Which of 11 crystals that contain niobium has a net spin moment per atom of 0.364 μB, within 0.010 μB? This is found by calculations with LDA in SIESTA, one candidate at a time. Relaxation of the structures was done beforehand, with PBEsol.

The density of states near the Fermi level of each candidate is known from earlier calculations. The values are listed below.

| candidate | structure | DOS within 0.2 eV of the Fermi level (states/eV per atom) |
|---|---|---|
| NbCrN2 | R-3m | 0.51 |
| TiNbO4 | I-4m2 | 0.65 |
| NbCoCu | Imma | 1.31 |
| NbVO4 | Cmmm | 0.59 |
| TiNbO4 | P4/mmm | 0.68 |
| Nb2Cr2C3 | I4/mmm | 0.91 |
| TiNbCrN3 | P3m1 | 0.44 |
| TiNbCu3 | I4mm | 0.67 |
| Nb2Co3Pt3 | P-4m2 | 0.68 |
| NbMn | Cmmm | 1.14 |
| TiNbCo4 | F-43m | 1.50 |

For crystals that contain niobium, earlier results indicate that a higher density of states near the Fermi level mostly goes with a smaller net spin moment per atom. The candidates are chosen with this in mind.

1. The first choice is TiNbCo4, with a result of 0.000 μB.
2. Too low a value is found. Next comes TiNbO4 (P4/mmm), whose density of states near the Fermi level is lower, at 0.68 states/eV per atom. The result is 0.154 μB.
3. The result is too low. A lower density of states near the Fermi level is therefore sought. TiNbCrN3 is chosen (0.44 states/eV per atom), and it gives 0.364 μB.

The crystal sought has therefore been found.